# Selecting from crystals of three elements by band gap

Which of 9 crystals of three elements has a band gap of 0.55 eV, within 0.10 eV? The band gap is calculated for one candidate at a time with PBE+D3(BJ) in VASP. Prior to these calculations, all structures were relaxed using r2SCAN. The candidates and their mean atomic mass, which is already known, are given below.

| candidate | structure | mean atomic mass (u) |
|---|---|---|
| K5NaSe3 | P-62m | 51 |
| Zn2SiO4 | Pbam | 32 |
| Sr3CaSi8 | C222 | 44 |
| CuPN2 | I-42d | 31 |
| GaInS3 | Cc | 56 |
| AlGa2As3 | Imm2 | 65 |
| Ga3AsP2 | P3m1 | 58 |
| HgCdSe2 | P4/mmm | 118 |
| NaHO | P2_1/m | 13 |

Previous calculations on crystals of three elements show that a smaller band gap is mostly found together with a higher mean atomic mass. The next candidate is chosen with this in mind. Calculation begins with Zn2SiO4, which gives 2.43 eV. The result is too high, so a crystal with a higher mean atomic mass is taken next: HgCdSe2, with a mean atomic mass of 118 u. It gives 0.00 eV. The last value being too low, Ga3AsP2 follows, with a lower mean atomic mass of 58 u. It returns 1.21 eV. Being too high, the last result points to a higher mean atomic mass. AlGa2As3, with 65 u, is calculated next and gives 0.95 eV. The search ends without a match. Based on the results so far and the rule guiding the search, the wanted crystal should have a mean atomic mass between 65 u and 118 u, yet none of the untried candidates falls in that range. The closest result was that of AlGa2As3, at 0.95 eV.